The following question is considered: which of 9 crystals of space group P3m1 has a band gap of 3.3 eV, within 0.2 eV? The band gap is obtained with HSE03 in VASP 6.6.1, one candidate after another. All calculations were performed on structures that had been relaxed with PBEsol beforehand. The candidates are listed below together with their mean atomic mass, which is already known.

\begin{tabular}{lr}
\hline
candidate & mean atomic mass (u) \\
\hline
Zn3BeSeS3 & 47.54 \\
GaInSb2 & 107.02 \\
MgSnPbSe3 & 97.85 \\
InBSb2 & 92.29 \\
GaAlN2 & 31.18 \\
Cd8Se3S5 & 81.03 \\
ScAlN2 & 24.99 \\
Sc2GaN3 & 33.61 \\
In3SbAs2 & 102.68 \\
\hline
\end{tabular}

In earlier results for crystals of space group P3m1, the band gap mostly falls as the mean atomic mass rises, a higher mean atomic mass going with a smaller band gap. This trend guides the selection.

The search begins with Zn3BeSeS3, and its band gap is found to be 3.0 eV.

This result is too low, so a crystal with a lower mean atomic mass is taken next: Sc2GaN3, with a mean atomic mass of 33.61 u. It gives 3.3 eV.

This crystal meets the target of 3.3 eV within the tolerance and is thus the one that was sought. The search required two runs.